### Finding a target formation energy among crystals that contain mercury

Among 12 crystals that contain mercury, we look for one whose formation energy is -1.078 eV/atom, to within 0.040 eV/atom. Each candidate is calculated separately with PBE, using VASP. Below, the candidates are listed with their mean atomic mass, which we know beforehand.

```json
[
  {"candidate": "CdHg6Te5Se2 (R3m)", "mean atomic mass (u)": 151},
  {"candidate": "Cu2HgSnS4 (Pmn2_1)", "mean atomic mass (u)": 72},
  {"candidate": "LiMg2Hg (Heusler)", "mean atomic mass (u)": 64},
  {"candidate": "TlCo9HgPb (I4mm)", "mean atomic mass (u)": 95},
  {"candidate": "CdHg4Se5 (I-4m2)", "mean atomic mass (u)": 131},
  {"candidate": "DyCoHg3 (Pm-3m)", "mean atomic mass (u)": 165},
  {"candidate": "Zn2BeHg2Te5 (R3m)", "mean atomic mass (u)": 118},
  {"candidate": "Na2HgO2 (I4/mmm)", "mean atomic mass (u)": 56},
  {"candidate": "Cd5HgTe4Se2 (P3m1)", "mean atomic mass (u)": 119},
  {"candidate": "HgSnAsN (P3m1)", "mean atomic mass (u)": 102},
  {"candidate": "ZnCd2HgSe2S2 (R3m)", "mean atomic mass (u)": 89},
  {"candidate": "K2Hg3Ge2S8 (C2)", "mean atomic mass (u)": 72}
]
```

Among crystals that contain mercury, a higher mean atomic mass has mostly gone together with a higher formation energy in earlier results. This helps us decide which candidate to try next.

1. We begin with DyCoHg3, which gives -0.076 eV/atom.
2. The result is above the target. We therefore choose a candidate with a lower mean atomic mass, namely ZnCd2HgSe2S2 at 89 u, and obtain -0.527 eV/atom.
3. That lies above the target, so we look for a lower mean atomic mass. The choice is Na2HgO2, whose mean atomic mass is 56 u, and the result is -1.080 eV/atom.

With this, the target of -1.078 eV/atom is met, and the search among the crystals ends.